### Finding the strain along [1-100] under uniaxial stress that gives MgBeO2 (P3m1) a chosen minimum optical phonon frequency

For MgBeO2 (P3m1), which strain along [1-100] under uniaxial stress gives a minimum optical phonon frequency of 220.12 cm⁻¹? Within 0.40 cm⁻¹ is close enough. Calculations with PBEsol in VASP 6.6.1 will tell. The available settings are 0, +0.5, +1 and +1.5 %. No others can be run.

To begin, we take +1 %. This yields 215.89 cm⁻¹. That is too low. A second point is needed to see the trend. At +1.5 % the value is 211.29 cm⁻¹. A straight line through the last two runs reaches the target at about +0.54 %. The nearest setting available is +0.5 %. It gives 218.54 cm⁻¹. Right direction, too small a step. The next run is at 0 %, further on, and gives 220.04 cm⁻¹. The result falls within the tolerance. No further runs are needed.